Calculations with PBEsol in VASP determine the biaxial strain in the (0001) plane at which the band gap of Zn2TeSe (R3m) comes to 0.48 eV, within 0.01 eV. The choice of setting is restricted to -2.4, -1.2, 0, +1.2 and +2.4 %.

Starting at 0 % gives 0.43 eV.

This is too low, and one run does not show which way to go, so a second run follows at +2.4 %. It gives 0.48 eV. The result is within the tolerance, so the search stops here, after two runs.